**Which of the crystals of space group Im-3m has the wanted transverse speed of sound**

Among 12 crystals of space group Im-3m, the aim is one with a transverse speed of sound of 2.880 km/s, within 0.050 km/s. Candidates are calculated one after another with EAM in LAMMPS.

The mean nearest-neighbour distance for each candidate, from earlier calculations:

| candidate | mean nearest-neighbour distance (Å) |
|---|---|
| Fe4Co3Ni | 2.456 |
| TaW7 | 2.753 |
| Al12Cu3Pt | 2.782 |
| AgMo7 | 2.746 |
| Al12CuPt3 | 2.770 |
| FeMo7 | 2.703 |
| Ta3Mo5 | 2.772 |
| Al12AgAu3 | 2.863 |
| Al12Ag3Au | 2.861 |
| Ta7Ag | 2.866 |
| CoW7 | 2.724 |
| Fe7W | 2.504 |

Among crystals of space group Im-3m, a larger mean nearest-neighbour distance has mostly gone with a lower transverse speed of sound in earlier results. That guided the choice here.

First candidate: Al12CuPt3, giving 2.693 km/s. The result is below the target, so I took FeMo7, with a smaller mean nearest-neighbour distance of 2.703 Å. It gives 3.419 km/s. A linear estimate through the last two results puts the mean nearest-neighbour distance at about 2.753 Å. The nearest remaining crystal, TaW7 at 2.753 Å, gives 2.755 km/s. The linear estimate from the last two results is a mean nearest-neighbour distance of about 2.744 Å. The closest remaining candidate is AgMo7, at 2.746 Å, giving 3.266 km/s. The search is finished without a match. Going by the results so far and the rule that guided the search, the mean nearest-neighbour distance of the wanted crystal should lie between 2.746 Å and 2.753 Å, and none of the untried candidates lies in that range. The closest result was that of TaW7, at 2.755 km/s. This took four runs in total.